### The biaxial strain in the (001) plane at which W (bcc) reaches a target Drude plasma energy

We look for the biaxial strain in the (001) plane that brings the Drude plasma energy of W (bcc) to 8.318 eV within 0.030 eV, using PBEsol in the unnamed code. Runs are possible at -3, -2, -1 and 0 %, and at no other setting.

We start at 0 % and obtain 7.728 eV.

The run at the extreme setting returns a value below the target. This leaves settings on one side only, and the next candidate there is -1 %. It yields 7.932 eV.

The linear estimate from the last two runs points to about -2.9 %. We run at -3 %, the closest available setting, and obtain 8.334 eV.

This matches the target 8.318 eV within the tolerance, so no further run is needed. The search uses three runs.

Here are all the runs from the steps above, listed in the order in which they run.

```
strain (%),Drude plasma energy (eV)
0,7.728
-1,7.932
-3,8.334
```